The task is to find the biaxial strain in the (100) plane that gives Sn2Pb8Te5Se5 (Cm) a mean nearest-neighbour distance of 3.057 Å within 0.002 Å. Each run is a PBEsol calculation in VASP 6.6.1. The set of possible settings is fixed: -2.25, -1.5, -0.75 and 0 %.

Starting at −2.25 %, the result is 3.051 Å.

So far the value is too low. The next setting follows from the fact that stretching a crystal usually moves its atoms apart, which points to −1.5 %. Its result is 3.060 Å. The target of 3.057 Å lies between the results for the neighbouring settings −2.25 % and −1.5 %, but neither is within the tolerance. The closer one is −1.5 %, at 3.060 Å. A straight line between the two results reaches the target at about −1.75 %.